The question is which of 15 crystals of space group C2/m has a formation energy of -2.122 eV/atom, within 0.100 eV/atom. The formation energy is calculated for one candidate at a time, with PBEsol in VASP.

The table below gives the mean nearest-neighbour distance for each candidate. These values come from earlier calculations.

| candidate | mean nearest-neighbour distance (Å) |
|---|---|
| Ni3Pd | 2.473 |
| Sn5TeSe4 | 2.968 |
| Ti3Al2Ga | 2.780 |
| W2As3 | 2.517 |
| Ru3Sb4 | 2.631 |
| Nb3W4 | 2.756 |
| Hf4ZnAl6Ag | 2.740 |
| Al4CuRu | 2.587 |
| Sr2HfTaO6 | 2.130 |
| Ta2Nb2CN3 | 2.192 |
| Ga4SiO8 | 1.825 |
| Au3Hg2 | 2.896 |
| BaCa3O4 | 2.381 |
| MnSb4 | 2.574 |
| V2CrInO8 | 1.766 |

Within crystals of space group C2/m, crystals with a larger mean nearest-neighbour distance mostly show a higher formation energy. This comes from earlier results. It guides which candidate we try.

The first candidate is MnSb4. Its formation energy comes out at 0.064 eV/atom. Since the result is too high, the next candidate has a smaller mean nearest-neighbour distance. It is Ga4SiO8, whose mean nearest-neighbour distance is 1.825 Å. The calculation gives -2.137 eV/atom. This crystal meets the target within the tolerance. No further candidates are needed.